Picking one of the crystals of space group Fm-3m that contain chlorine by its lattice parameter a

We have 8 crystals of space group Fm-3m that contain chlorine. We want one with a lattice parameter a of 10.0080 Å, give or take 0.0080 Å. Each candidate is calculated in turn, using PBE in VASP.

Each candidate's mean atomic mass is known in advance. The table gives it:

```
candidate   mean atomic mass (u)
Na2YAuCl6                  54.46
Cs2HfCl6                   73.00
Cs2AgSbCl6                 70.81
Cs2YAuCl6                  76.44
Cs2NaLaCl6                 64.04
K2PtCl6                    54.00
Rb2YAuCl6                  66.95
K2YAuCl6                   57.68
```

We can use a trend seen in crystals of space group Fm-3m that contain chlorine. Those with a higher mean atomic mass mostly have a larger lattice parameter a.

We start with Cs2AgSbCl6. The result is 10.8334 Å. Since the value exceeds the target, the next candidate should have a lower mean atomic mass. This is K2PtCl6, at 54.00 u, which yields 10.0041 Å. We have found the crystal we were looking for. The search is over.